Target: a maximum gap near the Fermi level of 1.17 eV, within 0.09 eV, among 12 bismuth-doped crystals. Candidates are run one by one with r2SCAN+D3(BJ)-ATM in the unnamed plane-wave code. For each candidate, the distance to the site's neighbours from earlier calculations is as follows.

| candidate | crystal structure | defect | mean distance to neighbours (Å) |
|---|---|---|---|
| InSiTe3 | P-31m | Bi-doped, cell of 30 atoms | 2.656 |
| InAg2BSe4 | I-4 | Bi-doped, cell of 32 atoms | 2.369 |
| Sb2AsS2 | C2/m | Bi-doped, cell of 30 atoms | 2.861 |
| Ge2SnO6 | C2 | Bi-doped, cell of 36 atoms | 2.108 |
| SiC | P6_3mc | Bi-doped, cell of 48 atoms | 2.136 |
| CdCu2SnSe4 | I-42m | Bi-doped, cell of 32 atoms | 2.754 |
| CdSnO3 | Pnma | Bi-doped, cell of 40 atoms | 2.178 |
| Sn2O3 | – | Bi-doped, sheet, cell of 30 atoms | 2.350 |
| HfO2 | P4_2/nmc | Bi-doped, cell of 48 atoms | 2.173 |
| ZrGeO4 | P4/nbm | Bi-doped, cell of 24 atoms | 2.090 |
| MgGeP2 | I-42d | Bi-doped, cell of 40 atoms | 2.758 |
| As2Te3 | R-3m | Bi-doped, cell of 35 atoms | 2.942 |

Earlier results show a pattern for bismuth-doped crystals. Those with a larger distance to the site's neighbours mostly have a smaller maximum gap near the Fermi level, which guides the next pick. Calculated first, Bi-doped As2Te3 has a maximum gap near the Fermi level of 0.22 eV. Too low, so next is Bi-doped InSiTe3, with its smaller distance to the site's neighbours (2.656 Å). It comes out at 0.23 eV. Too low. Next comes Bi-doped InAg2BSe4, with a smaller distance to the site's neighbours of 2.369 Å, giving 0.36 eV. The result falls short, so the search moves to a smaller distance to the site's neighbours: Bi-doped Ge2SnO6 (2.108 Å) yields 1.62 eV. On a straight line through the last two points, the target lies near a distance to the site's neighbours of 2.201 Å. Bi-doped CdSnO3 (2.178 Å) is nearest and yields 1.16 eV. This crystal is the one looked for, found after five runs.